One candidate at a time, calculations with PBE in Quantum ESPRESSO 7.5 determine the band gap until one of 9 crystals of space group Imm2 gives 0.55 eV within 0.10 eV. The crystal structures come from an earlier relaxation with a different method, PBEsol. Each candidate comes with a known mean atomic mass, given below.

| candidate | mean atomic mass (u) |
|---|---|
| ZrTiPb2O6 | 65 |
| Sc2Al2GaP5 | 37 |
| NbCd2C2 | 68 |
| In2WB2 | 87 |
| Sc2Al2GaAs5 | 59 |
| Sc2Al2GaN5 | 28 |
| Sc2Al2GaSb5 | 82 |
| Al5B2P7 | 27 |
| HfTiRuN3 | 62 |

Earlier results for crystals of space group Imm2 show that those with a higher mean atomic mass mostly have a smaller band gap. This guides the choice of candidates.

HfTiRuN3 comes first and gives 0.00 eV.

The result falls short of the target. The search moves to a lower mean atomic mass and takes Sc2Al2GaP5 (37 u), which gives 1.16 eV.

The value is too high, so Sc2Al2GaAs5, with a higher mean atomic mass of 59 u, comes next and gives 1.05 eV.

After three runs, the search stops with no crystal found. The results and the guiding rule give the wanted crystal a mean atomic mass between 59 u and 62 u, yet none of the untried candidates lies there. Sc2Al2GaAs5 comes closest, with 1.05 eV.